## Lattice parameter a of HfNb7C2N6 (Pmm2) as a function of pressure

We sought the pressure at which the lattice parameter a of HfNb7C2N6 (Pmm2) reaches 4.348 Å within 0.003 Å, using PET-MAD-S 1.6 calculations in UPET. Calculations are available only at the following settings: 0, 5, 10 and 15 GPa.

The first setting, 0 GPa, gives a value of 4.417 Å. Because pressure usually shortens the lattice parameters, a value that is too high indicates on which side the target lies. The next run was therefore made at 5 GPa and yielded 4.391 Å.

The straight line through the last two points meets the target at roughly 13.3 GPa. We therefore ran 15 GPa, the nearest available setting, and obtained 4.347 Å. The result is within the tolerance, so no further runs were required.

For reference, all calculations are collected below in the sequence in which they were carried out.

```
pressure (GPa),a (Å)
0,4.417
5,4.391
15,4.347
```